Locating the strain along [0001] under uniaxial stress at which SnGeSiC (P3m1) reached the desired density

The search concerned SnGeSiC (P3m1): at which strain along [0001] under uniaxial stress would its density be 5.026 g/cm³, within 0.007 g/cm³? It was carried out with PBE+D3(BJ) in CP2K 2026.2. Only the settings 0, +1.2, +2.4 and +3.6 % were open to calculation.

The value obtained in the first run, at +1.2 %, was 5.115 g/cm³. Because stretching a crystal usually lowers its density, and the value up to this point was too high, +2.4 % was taken as the next setting. It yielded 5.068 g/cm³.

A linear estimate from the last two runs placed the target near +3.5 %. The run was made at the nearest available setting, +3.6 %, and gave 5.021 g/cm³. This result met the target of 5.026 g/cm³ within the tolerance, which ended the search after three runs.